The target is a minimum direct gap of 4.195 eV ± 0.006 eV for AlN (wurtzite). The required biaxial strain in the (11-20) plane is found from revTPSS runs in VASP 6.6.1. The accessible settings are restricted to -2.25, -1.5, -0.75 and 0 %.

At -2.25 %, the result is 4.224 eV.

An end setting was tried first, and its result exceeded the target. Settings on one side are left, so -0.75 % is run next, yielding 4.157 eV.

Linear estimation puts the target at about -1.60 %. The nearest setting available is -1.5 %, giving 4.195 eV.

The result lies within tolerance, so the search stops after three runs.

Runs are summarized below in the sequence in which they were carried out.

| strain (%) | minimum direct gap (eV) |
|---|---|
| -2.25 | 4.224 |
| -0.75 | 4.157 |
| -1.5 | 4.195 |